Search among 9 crystals of space group Pmm2 that contain nitrogen for a bulk modulus of 349.6 GPa, tolerance 10.0 GPa. Each candidate run separately with PBEsol in VASP.

Known from earlier runs: the formation energy of each candidate. See the table.

| candidate | formation energy (eV/atom) |
|---|---|
| AlGaSbN | -0.185 |
| TiWN2 | -1.245 |
| In4SbP2N | -0.014 |
| TaWCN | -0.759 |
| TaNbN2 | -1.372 |
| GaInAsN | -0.024 |
| VWN2 | -0.914 |
| YSc2InN4 | -1.429 |
| AlBAsN | -0.298 |

For crystals of space group Pmm2 that contain nitrogen, a higher formation energy mostly goes with a lower bulk modulus. That is from earlier results. We use it to pick the next candidate.

AlGaSbN first. Result: 79.0 GPa.

Too low a result points to a lower formation energy, and TiWN2, at -1.245 eV/atom, is calculated next, yielding 352.2 GPa.

The crystal we looked for is found. The search ends.